Which of 15 crystals that contain aluminium has an elastic constant C13 of 75.0 GPa, within 4.0 GPa? To find out, I calculated the elastic constant C13 of the candidates one at a time with MACE-MPA-0+D3(BJ) in MACE.

Earlier calculations provide the volume per atom for all of the candidates, which I list here.

| candidate | volume per atom (Å³) |
|---|---|
| LaAl2GaO6 (R3) | 10.492 |
| YAlN2 (P3m1) | 14.104 |
| Al2Ga3As4P (R3m) | 22.302 |
| GaAlP2 (P-4m2) | 20.221 |
| Al5Sb2As3 (R3m) | 24.871 |
| Al4As3PO16 (I-4) | 16.248 |
| Al2SeS (P3m1) | 23.435 |
| LaScAl2O6 (P4/mmm) | 10.153 |
| Al2CdSnO6 (P-3m1) | 11.646 |
| AlGa2AsP2 (P3m1) | 21.028 |
| AlGa2Sb3 (P3m1) | 28.770 |
| LaScAl2O6 (P-3m1) | 11.751 |
| CaZrAl2O6 (P4/mmm) | 9.781 |
| Al2CS (P3m1) | 15.220 |
| Al4SbAs2P (P3m1) | 23.401 |

For crystals that contain aluminium, earlier results indicate that the elastic constant C13 is mostly lower where the volume per atom is larger. The choice of candidates followed this.

1. Starting with Al2Ga3As4P, I obtained an elastic constant C13 of 48.6 GPa.
2. That is too low, so I took a crystal with a smaller volume per atom next: GaAlP2, with a volume per atom of 20.221 Å³. It gave 75.2 GPa.

This crystal is therefore the one sought, found after two runs.